Finding the pressure at which NaLiNb2O6 (R3) reaches a target maximum zone-centre phonon frequency without LO shift

Which pressure gives NaLiNb2O6 (R3) a maximum zone-centre phonon frequency without LO shift of 922.9 cm⁻¹? We accept results within 1.0 cm⁻¹. The calculations use VASP 6.6.1 with PBEsol. We can only run the calculation at 0, 2, 4 and 8 GPa. No other settings are available.

We start at 0 GPa. The result is 893.4 cm⁻¹.
The first setting lies at the end of the range. Its value is too low. So the search continues on the one side that is left, with 4 GPa. This gives 908.5 cm⁻¹.
By a straight line through the last two runs, the target lies near 7.8 GPa. The nearest setting is 8 GPa. It yields 923.0 cm⁻¹.
It is within the tolerance. So three runs were enough to reach the target.